I ran PBEsol in Quantum ESPRESSO to find the strain along [001] under uniaxial stress at which ZrTi2Pb3O9 (Pm) reaches a volume per atom of 13.289 Å³. The tolerance was 0.008 Å³. At the moment the only settings I can compute are -1.6, -0.8, 0, +0.8 and +1.6 %.

Starting at 0 %, I got 13.192 Å³.

The current value is too low. The relevant fact here is that stretching a crystal usually gives it more volume. Following it, the next setting is +1.6 %. That run gives 13.291 Å³.

That is within the tolerance, so the search stops here.